**Searching films with (11-20) faces that contain antimony for a target ionisation energy**

The aim is to identify one of 11 films with (11-20) faces that contain antimony with an ionisation energy of 4.32 eV, accurate to 0.03 eV, and PBEsol calculations in VASP are carried out candidate by candidate. The table below lists the mean nearest-neighbour distance of each candidate, taken from earlier calculations.

| candidate | crystal structure | film | mean nearest-neighbour distance (Å) |
|---|---|---|---|
| Al2Ga3Sb2As3(11-20) | R3m | 8.3 Å | 2.486 |
| B2SbAs(11-20) | R3m | 7.1 Å | 2.086 |
| Al3Sb2As(11-20) | P3m1 | 8.5 Å | 2.553 |
| SrZn2SbAs(11-20) | P3m1 | 6.5 Å | 2.637 |
| Al2GaInSb4(11-20) | R3m | 8.8 Å | 2.676 |
| AlGa2SbP2(11-20) | P3m1 | 6.0 Å | 2.394 |
| AlGa2Sb2P(11-20) | P3m1 | 6.3 Å | 2.504 |
| Al4GaSb3P2(11-20) | R3m | 4.2 Å | 2.459 |
| GaInSbAs(11-20) | R3m | 4.3 Å | 2.525 |
| SrHfSb2(11-20) | R-3m | 4.2 Å | 2.912 |
| AlGaSbP(11-20) | P3m1 | 16.4 Å | 2.431 |

Among films with (11-20) faces that contain antimony, earlier results indicate that a larger mean nearest-neighbour distance mostly goes together with a lower ionisation energy, which served as a guide in selecting the next candidate. AlGa2SbP2(11-20) is taken as the first candidate and yields 5.13 eV. The value lies above the target, which points to a candidate whose mean nearest-neighbour distance is larger. For Al2GaInSb4(11-20), with 2.676 Å, the result is 4.74 eV. As the result exceeds the target, the search turns to a crystal with a larger mean nearest-neighbour distance, namely SrHfSb2(11-20) (2.912 Å), and obtains 4.31 eV. The crystal thus satisfies the requirement, and the search concluded after three runs.